### Selecting among crystals that contain cadmium by maximum zone-centre phonon frequency without LO shift

The question is which of 11 crystals that contain cadmium has a maximum zone-centre phonon frequency without LO shift of 1034.0 cm⁻¹, within 20.0 cm⁻¹. The maximum zone-centre phonon frequency without LO shift is calculated with PET-OMat-S in UPET 0.3.1, for one candidate at a time.

For each candidate, the known mean atomic mass is listed below.

| candidate | structure | mean atomic mass (u) |
|---|---|---|
| CdSiN2 | R3m | 42.13 |
| Cd2SnSe2S | I4mm | 88.92 |
| Mg2CdCuO4 | Pm | 36.07 |
| CsCd4P3 | P4/mmm | 84.43 |
| CaCd | CsCl type | 76.24 |
| BeCdHgSe3 | P3m1 | 93.15 |
| RbKCd2F6 | Fm-3m | 46.34 |
| Ga4CdAu | Pmn2_1 | 98.05 |
| CdAg | CsCl type | 110.14 |
| Cd7Ge | P4/mmm | 107.44 |
| CdSn2Te2Se | P2_1/m | 114.00 |

Earlier results for crystals that contain cadmium show that those with a higher mean atomic mass mostly have a lower maximum zone-centre phonon frequency without LO shift. This guides the choice. The first calculation is for BeCdHgSe3. Its maximum zone-centre phonon frequency without LO shift is 505.6 cm⁻¹. Since this is too low, CdSiN2 is chosen next. Its mean atomic mass, 42.13 u, is lower. It gives 1039.2 cm⁻¹. The value is close enough to 1034.0 cm⁻¹. This crystal is therefore the answer.